**Matching a required band gap within crystals that contain magnesium**

Among 11 crystals that contain magnesium, one with a band gap of 3.10 eV, within 0.20 eV, is sought. Calculations use HSE06@PBE in GPAW, one candidate per run. Before these calculations, all structures had been relaxed with PBE+D3(BJ). Each candidate's mean atomic mass is available in advance, as listed:

```
candidate         mean atomic mass (u)
MgHgBr2Cl2 (Cm)                     76
Mg2AsI (R3m)                        63
MgHgI4 (P2_1/m)                    122
Mg2PbBr6 (R3m)                      82
MgSn5O6 (P4mm)                      59
MgH2O2 (P-3m1)                      12
Mg4H2O5 (P-3m1)                     16
MgSnO3 (P4mm)                       38
MgSiN2 (R3m)                        20
Mg2Br3Cl (P2/m)                     54
MgPbI2Br2 (Pmm2)                   108
```

Earlier results for crystals that contain magnesium show that a higher mean atomic mass mostly goes with a smaller band gap. This guides the choice among crystals that contain magnesium.

The first candidate is Mg4H2O5, with a band gap of 6.24 eV.

The last value is too high. Moving to a higher mean atomic mass, the next candidate is MgHgBr2Cl2, with 76 u. It gives 3.23 eV.

The target of 3.10 eV is met by this crystal, and the search stops here.